### Finding a crystal with a wanted mean nearest-neighbour distance among crystals that contain copper

Sought: a crystal among 17 crystals that contain copper with a mean nearest-neighbour distance of 2.60 Å, to within 0.03 Å. Calculations use PET-OMat-S in UPET 0.3.1, one candidate after another. The table gives the mean atomic mass, already known, for every candidate.

```
candidate           mean atomic mass (u)
InCuSe2 (I-42d)                       84
TaCu3Se4 (I-42m)                      86
Al3NiCu2 (P-3m1)                      44
GaNiCu (P3m1)                         64
RbInCuN2 (P-4m2)                      58
Cu2AgSn (Pmm2)                        88
In2Cu3PdSn2 (Pm)                      96
Co3NiCu3Ag (P-6m2)                    67
Ni3Cu3Sb2 (Pmm2)                      76
CsCu3S2 (C2/m)                        65
Cu2SiO4 (spinel)                      31
Cu2SiAsP (P4mm)                       52
CuRh2O4 (spinel)                      48
NiCu2Ag3Sn2 (Pm)                      93
Al2CuAgTe4 (I-4)                      92
Sc2CuAg (Heusler)                     65
Fe2NiCu (P4/mmm)                      58
```

Among crystals that contain copper, a higher mean atomic mass mostly goes with a larger mean nearest-neighbour distance, according to earlier results. The choice of candidate follows this. The first candidate is Co3NiCu3Ag, and its mean nearest-neighbour distance comes out as 2.51 Å. Since the value is too low, Ni3Cu3Sb2 follows, with its higher mean atomic mass of 76 u. The result is 2.61 Å. This crystal meets the target within the tolerance, which ends the search.